# Screening crystals that contain cadmium for a target formation energy

Among 13 crystals that contain cadmium, the aim is to find one whose formation energy is −0.6007 eV/atom, within 0.0900 eV/atom. Each candidate is calculated in turn with PBE using Quantum ESPRESSO.

The following values of mean nearest-neighbour distance come from earlier calculations on the candidates.

| candidate | structure | mean nearest-neighbour distance (Å) |
|---|---|---|
| MgCd7Te5Se3 | Cm | 2.75 |
| Mg3ZnCdO5 | Cm | 2.01 |
| Cd4HgTe5 | Imm2 | 2.87 |
| BaCd2Sb2 | P-3m1 | 3.05 |
| Al2CdSe4 | spinel | 2.60 |
| MgCd2MoO6 | I4/m | 2.02 |
| MgIn4CdO8 | F-43m | 2.16 |
| CdW2SnO8 | P2 | 1.93 |
| MgCdSe2 | R3m | 2.63 |
| CdGeBiN | P3m1 | 2.21 |
| Mg3Zn2CdSe6 | P3m1 | 2.55 |
| GaCd3N | Pm-3m | 2.51 |
| Cd5Hg3Te6SeS | P1 | 2.75 |

The choice is guided by a trend seen in earlier results for crystals that contain cadmium: those with a larger mean nearest-neighbour distance mostly show a higher formation energy.

First, Mg3ZnCdO5 is calculated. Its formation energy is −2.0332 eV/atom.

Since the value is too low, the search turns to a larger mean nearest-neighbour distance, choosing MgCdSe2 (2.63 Å). It gives −0.9310 eV/atom.

A linear estimate places the target at a mean nearest-neighbour distance of about 2.82 Å. The nearest candidate still available is Cd4HgTe5, with 2.87 Å, and its result is −0.3884 eV/atom.

Too high, so MgCd7Te5Se3 is tried next, with a smaller mean nearest-neighbour distance of 2.75 Å. Its result is −0.5681 eV/atom.

This crystal is the one that was looked for, so the search ends after four runs.